Aim: a crystal among 11 point defects in crystals that contain selenium with a change in volume per atom of 1.3 %, within 0.1 %. Method: SevenNet-l3i5 in SevenNet, one candidate at a time.

The table below lists the distance to the site's neighbours of each candidate, taken from earlier calculations.

| candidate | crystal structure | defect | mean distance to neighbours (Å) |
|---|---|---|---|
| Cd6SeS5 | P3m1 | P-doped, cell of 48 atoms | 2.53 |
| LaCuSeO | P4/nmm | Zr-doped, cell of 32 atoms | 2.09 |
| GaCuHg2Se4 | I-4 | Sn-doped, cell of 40 atoms | 2.62 |
| ZnCdSeS | Pmm2 | 12.5% Al, +2% biaxial strain in the (010) plane | 2.39 |
| MgCd2SeS2 | P3m1 | 25% P | 2.57 |
| Cu2HgSiSe4 | I-4 | Al-doped, cell of 32 atoms | 2.43 |
| Pb4Se3S | P4/mmm | As-doped, cell of 32 atoms | 3.05 |
| InCuSe2 | I-42d | Pt-doped, cell of 32 atoms | 2.52 |
| BeSe | zinc blende | Cl-doped, cell of 54 atoms | 2.40 |
| Ba3In2SeO5 | P4/mmm | Bi-doped, cell of 44 atoms | 3.99 |
| CdAg2SnSe2S2 | Fmm2 | 25% Zn | 2.46 |

For point defects in crystals that contain selenium, earlier results show the distance to the site's neighbours and the change in volume per atom mostly rising together: a larger distance to the site's neighbours, a larger change in volume per atom. I choose the candidates with this in mind.

I begin with Al-doped Cu2HgSiSe4 and obtain a change in volume per atom of 0.4 %.

The last value is too low. I continue with MgCd2SeS2 with 25% P, whose distance to the site's neighbours of 2.57 Å is larger, and get 1.2 %.

That matches the target of 1.3 % within the tolerance, and I stop after two runs.